## Screening crystals that contain arsenic for a crystal with a given band gap

Suppose we need a crystal with a band gap of 2.3 eV, within 0.2 eV, from a set of 10 crystals that contain arsenic. Calculations with mBJ in VASP 6.6.1 are done for one candidate after another. All structures were first relaxed with PBEsol and then used as they were.

The candidates and their known mean atomic mass are these:

| candidate | structure | mean atomic mass (u) |
|---|---|---|
| ZnSiAs2 | I-42d | 60.8 |
| In3As2P | P3m1 | 87.5 |
| Al2AsP | Pmn2_1 | 40.0 |
| GaIn2SbAs2 | Imm2 | 95.2 |
| Ca6AsPN2 | Pmn2_1 | 37.4 |
| Al3SbAsP | P3m1 | 51.4 |
| AlGaIn3As5 | Cm | 81.6 |
| Li2MgPbAsPO8 | P3 | 34.2 |
| Al2AsPO8 | I-4 | 24.0 |
| Li2BiAsO6 | R3 | 39.4 |

Earlier results for crystals that contain arsenic show that those with a higher mean atomic mass mostly have a smaller band gap. This guides the choice of the next candidate.

The search opens with Li2BiAsO6, whose band gap is 2.8 eV. Being above the target, this points to a higher mean atomic mass, so we try Al2AsP at 40.0 u. It yields 2.3 eV. This crystal is the one we were looking for, found after two runs.